This entry finds the pressure at which the basal-plane product of resistivity and mean free path of ZrH2 (I4/mmm) reaches 19.732 ×10⁻¹⁶ Ω m², within 0.040 ×10⁻¹⁶ Ω m². Calculations with PBEsol in VASP 6.6.1 supply each value. Only the settings 0, 4, 8 and 12 GPa are available for this search.

Starting at 12 GPa, the calculation gives 19.452 ×10⁻¹⁶ Ω m². The first result, from a setting at the end of the range, lies below the target. The remaining settings all lie on one side, and the search picks 8 GPa from them. This run returns 19.714 ×10⁻¹⁶ Ω m². The value falls within the tolerance of the target, which ends the search.